This section searches for the biaxial strain in the (10-10) plane at which BiFeO3 (R3c) has a strain normal to the plane of 1.696 %, within 0.200 %. The runs use PET-OMat-S in UPET. No values are stored for settings other than -2, -1, +1 and +2 %.

A first calculation at +2 % yields -1.466 %. It is known that a crystal that is stretched in a plane usually gets thinner across it. With the current value too low, the next setting is +1 %, and it gives -0.766 %. Drawing a straight line through the last two results puts the target near -2.5 %. The closest setting on offer, -2 %, gives 1.699 %. This is within the tolerance, so the search ends here.

Each run mentioned so far is given below, in order of execution.

```
strain (%)  normal strain (%)
2                      -1.466
1                      -0.766
-2                      1.699
```